At what biaxial strain in the (001) plane does SiC (rock salt) reach a maximum zone-centre phonon frequency without LO shift of 569 cm⁻¹, to within 8 cm⁻¹? Calculations with PBEsol in GPAW answer this. The set of possible runs is fixed: 0, +1, +2 and +3 %.

The first run, at 0 %, gives 417 cm⁻¹. The first setting tried sits at the edge of the range, and the result was too low. Only settings on one side are left to try. +2 % comes next and yields 519 cm⁻¹.

From a straight line through the last two runs, the target should lie near +3.0 %. A run at +3 %, the nearest setting on offer, gives 571 cm⁻¹. That is close enough to the target of 569 cm⁻¹, and the search stops after three runs.